Searching among crystals that contain chlorine for a chosen mean nearest-neighbour distance

Which of 9 crystals that contain chlorine has a mean nearest-neighbour distance of 2.478 Å, within 0.020 Å? To answer this, PBE calculations are run in GPAW on one candidate after another. The known values of the mean atomic mass for the candidates are collected in the following table.

```
candidate,structure,mean atomic mass (u)
CaClF,P4/nmm,31.51
CsLiBrCl,P4/nmm,63.80
Rb2WCl2F4,P4/mmm,55.74
CsGeBr2Cl,Cm,80.16
FeCl2,rutile,42.25
CsPbI2Cl,Pmmm,125.87
Rb2TeCl6,Fm-3m,56.80
LaYBr3Cl3,P-6,71.73
Sr2Pb2As3Cl3,Cm,92.08
```

The choice was guided by a trend seen in earlier results for crystals that contain chlorine, namely that a higher mean atomic mass mostly comes with a larger mean nearest-neighbour distance. The first candidate is CsGeBr2Cl, and its mean nearest-neighbour distance comes out as 2.781 Å. This is too high, so a crystal with a lower mean atomic mass is tried next: FeCl2, whose mean atomic mass is 42.25 u. It gives 2.447 Å. The last two results define a straight line that reaches the target at a mean atomic mass of about 45.77 u. Of the candidates not yet calculated, Rb2WCl2F4 (55.74 u) is closest, and its result is 2.486 Å. This crystal is therefore the one that was sought, found after three runs.